Screening crystals that contain gallium for a target effective hole mass

The aim is to find, among 12 crystals that contain gallium, one with an effective hole mass of 1.52 mₑ, within 0.06 mₑ. We calculate the effective hole mass for one candidate at a time with mBJ in VASP. The crystal structures were relaxed with r2SCAN before these calculations. The minimum direct gap of every candidate is already known from earlier calculations:

```
candidate      structure  minimum direct gap (eV)
AlGa4InN6           P3m1                    1.881
AlGaInAs3           P3m1                    1.029
Al2Ga2SbAs2P        Aem2                    1.567
Ga2InSb3            Imm2                    0.511
MgScGaO4             R3m                    5.428
Ga3In4Sb4As3          Cm                    0.421
AlGaCu2Te2Se2         C2                    1.211
Sc2AlGaSe6            Cm                    1.056
Y2GaIn3N6             Cm                    2.148
Al2GaSb2As          Imm2                    1.252
GaAg2BiO4          P-3m1                    2.554
Al3Ga3SbAs5           Cm                    1.310
```

For crystals that contain gallium, earlier results point to a rule: a larger minimum direct gap usually means a larger effective hole mass. That guides the choice of candidates.

The first candidate is Al2Ga2SbAs2P, with an effective hole mass of 0.25 mₑ.

Since that is too low, we pick MgScGaO4, whose minimum direct gap is larger at 5.428 eV. Its result is 1.68 mₑ.

That is too high, so next comes a crystal with a smaller minimum direct gap: Y2GaIn3N6, at 2.148 eV. It gives 1.55 mₑ.

That fits, so the search stops with this crystal.